### Which of the crystals of space group Pmc2_1 that contain tellurium has the wanted band gap?

Out of 8 crystals of space group Pmc2_1 that contain tellurium, which one has a band gap of 1.55 eV (within 0.06 eV)? To find out, we calculated the band gap for the candidates one after the other, using PBE in GPAW. We already have the mean atomic mass for all candidates. It is given in the following table.

```json
[
  {"candidate": "BiSbTe3", "mean atomic mass (u)": 142.71},
  {"candidate": "CuBiTeSe", "mean atomic mass (u)": 119.77},
  {"candidate": "Zn2TeSe", "mean atomic mass (u)": 84.33},
  {"candidate": "Te", "mean atomic mass (u)": 127.60},
  {"candidate": "LiTeH", "mean atomic mass (u)": 45.18},
  {"candidate": "ZnCuTe2", "mean atomic mass (u)": 96.03},
  {"candidate": "MgZnTe2", "mean atomic mass (u)": 86.22},
  {"candidate": "ZnCdTe2", "mean atomic mass (u)": 108.25}
]
```

Among crystals of space group Pmc2_1 that contain tellurium, earlier results show that a smaller band gap is mostly found where the mean atomic mass is higher. This guided our choice.

We started with LiTeH, which gives 2.21 eV.

This is too high, so next we tried a crystal with a higher mean atomic mass: MgZnTe2, whose mean atomic mass is 86.22 u. It gives 1.57 eV.

So this is the crystal we were looking for.